Finding a set density among crystals that contain nitrogen

The question is which of 12 crystals that contain nitrogen reaches a density of 8.5 g/cm³, within 0.3 g/cm³. Each candidate is calculated in turn, with SevenNet-l3i5 in SevenNet.

The table gives the known mean atomic mass of each candidate.

| candidate | structure | mean atomic mass (u) |
|---|---|---|
| ScAl2GaN4 | Cm | 28.1 |
| Sc3AlN4 | Pm | 27.2 |
| TaNbCN | R3m | 75.0 |
| AlGa4InN6 | Cm | 42.1 |
| CdAgN | P-6m2 | 78.1 |
| ZrHfAlN3 | P3m1 | 56.5 |
| B4P3N | P6_3mc | 18.8 |
| TiMoCN | P4/mmm | 42.5 |
| Ca3AuN | Pm-3m | 66.2 |
| CrWCN | P3m1 | 65.5 |
| ScAl2N3 | Immm | 23.5 |
| HfTi2N3 | P-3m1 | 52.7 |

For crystals that contain nitrogen, earlier results link mean atomic mass and density. A higher mean atomic mass mostly comes with a higher density. The choice below follows this.

The search starts with TaNbCN. Result: 11.1 g/cm³. This is too high. The next choice is ZrHfAlN3, whose mean atomic mass is lower, at 56.5 u. It gives 8.6 g/cm³. This is the crystal we were looking for. No further candidate is needed.